This entry records a search for the biaxial strain in the (11-20) plane that brings the strain normal to the plane of Ti3Co7Mo3 (R3m) to −0.745 %, with a tolerance of 0.100 %. Each run uses r2SCAN in the unnamed code. The settings open to calculation are limited to -1.5, -0.75, +0.75 and +1.5 %.

At +0.75 %, the first calculation gives −0.535 %. At this stage the result is too high. It is known that a crystal that is stretched in a plane usually gets thinner across it, so the search moved to +1.5 %, which gave −1.060 %. The search ends without a match. Settings +0.75 % and +1.5 % are neighbours whose results bracket −0.745 %, yet both fall outside the tolerance. Of the two, +0.75 % comes closest at −0.535 %. Linear interpolation puts the target at roughly +1.05 %.